This section seeks, among 13 crystals of space group P4/mmm, one whose Young's modulus is 210.83 GPa within 6.00 GPa. Each candidate is calculated in turn with PET-OMat-S in UPET 0.3.1. Listed in the following table is the mean nearest-neighbour distance of each candidate, as obtained in earlier calculations.

```
candidate	mean nearest-neighbour distance (Å)
Al4CoNiRh2	2.5419
TiTaCu2	2.6431
Co2AuSn	2.7012
MnCrCoRh	2.5427
Mn2PdRh	2.6590
MnNi9Pt2	2.5371
ReWO6	1.9061
Ti2CrAl12Mo	2.6958
Cs2CdPbBr6	3.0864
PbSnS2	2.9645
InFe2Co	2.6335
Al4Ni3Ru	2.5194
MnFe6Ge	2.4501
```

For crystals of space group P4/mmm, earlier results indicate that a larger mean nearest-neighbour distance usually comes with a lower Young's modulus. The search uses this as a guide.

With Co2AuSn as the first candidate, the result is 161.51 GPa. Too low a result points to a smaller mean nearest-neighbour distance, and Al4Ni3Ru, at 2.5194 Å, is calculated next, yielding 226.63 GPa. A straight line through the last two results puts the target at a mean nearest-neighbour distance of about 2.5635 Å. Of the candidates left, MnCrCoRh comes nearest at 2.5427 Å, and it gives 212.22 GPa. The tolerance is satisfied, which identifies this crystal as the one the search was looking for.